I searched for the biaxial strain in the (0001) plane at which the density of MoSe2 (P6_3/mmc) is 7.281 g/cm³, give or take 0.020 g/cm³, using LDA in GPAW. Keep in mind that the calculations can only be done at -3, -2, -1 and 0 %.

I started at -1 %, which gave 7.388 g/cm³.

With the current value too high, and given that stretching a crystal usually lowers its density, the sensible next step was 0 %. It produced 7.278 g/cm³. Since that falls inside the tolerance, no further runs were needed. In total it took two runs.